This entry follows a search among 8 crystals of space group Cmmm that contain nitrogen for a Debye temperature of 484.3 K, to within 10.0 K. Each candidate was calculated in turn with PET-MAD-S 1.6 in UPET 0.3.1.

The table below gives the mean atomic mass of each candidate, which is known beforehand.

| candidate | mean atomic mass (u) |
|---|---|
| Ta2Nb2CN3 | 75.22 |
| ZrHf2NbN4 | 74.64 |
| Ti3CN2 | 30.60 |
| YSc4InN6 | 38.97 |
| Nb4CN3 | 53.21 |
| ZrHf3N4 | 85.34 |
| Ti2NbVN4 | 36.95 |
| Hf3TiN4 | 79.92 |

Among crystals of space group Cmmm that contain nitrogen, a higher mean atomic mass has mostly gone with a lower Debye temperature in earlier results, and the search uses this.

First in line is Ta2Nb2CN3. Its Debye temperature is 506.5 K. Since the value is too high, the next candidate should have a higher mean atomic mass. That is Hf3TiN4, at 79.92 u, and it yields 501.6 K. That is too high, so a crystal with a higher mean atomic mass comes next: ZrHf3N4, with a mean atomic mass of 85.34 u. It gives 478.1 K. This crystal meets the target of 484.3 K and is the one we wanted. The search took three runs.